Finding the pressure that sets the band gap of AlB5N6 (P3m1)

The task is to find the pressure at which AlB5N6 (P3m1) has a band gap of 5.219 eV, within 0.006 eV. Each trial is a PBE0@PBE calculation in GPAW 26.7.0. It should be borne in mind that the atomic positions and cell shapes come from a prior relaxation with PBEsol. The calculations can be carried out only at the following settings: 0, 3, 6 and 9 GPa.

A first calculation at 0 GPa yields 5.295 eV. The opening run, at an extreme setting, gave too high a value. That leaves settings on a single side. Next is 3 GPa, with a result of 5.252 eV. From a linear estimate, about 5.3 GPa should hit the target. The closest available setting is 6 GPa, and its result is 5.215 eV. We are within the tolerance, so the search is complete.